# Determination of the strain along [010] under uniaxial stress at which Y3TaO7 (C222_1) attains a target band gap

For Y3TaO7 (C222_1), the strain along [010] under uniaxial stress giving a band gap of 5.489 eV, with a tolerance of 0.004 eV, was searched for. The calculations were carried out at the HSE06@PBE level using GPAW 26.7.0. Structural relaxation had been performed with PBEsol before the calculations reported here. Only the settings -2, -1, 0, +1 and +2 % can be used for the runs.

The first run, at 0 %, gave 5.477 eV.
The first value lies below the target. To establish which way to proceed, a second run was carried out at +2 %. The result was 5.426 eV.
The previous change increased the deviation from the target. The direction was therefore reversed, and a run at -1 % gave 5.499 eV.
Between -1 % and 0 %, which are neighbours among the available settings, the target of 5.489 eV is passed, but neither of their results falls within the tolerance. The result closest to the target is that of -1 %, with 5.499 eV. By a straight line between the two results, the target would be reached at about -0.5 %.